This search looks for the pressure that gives SnAs (rock salt) a phonon-limited resistivity at 300 K of 6.11 μΩ cm ± 0.10 μΩ cm. The runs are made with PBEsol in the unnamed plane-wave code. Runs are possible only at 0, 1.5, 3 and 4.5 GPa.

The search begins at 0 GPa, which gives 7.49 μΩ cm.

The first run used an end setting. Its result is too high. So the remaining candidates all lie on one side. The run at 3 GPa comes next. It yields 6.07 μΩ cm.

This is within the tolerance of the target. The search ends with two runs in total.

For exactly 6.11 μΩ cm, interpolation between the runs gives about 2.92 GPa.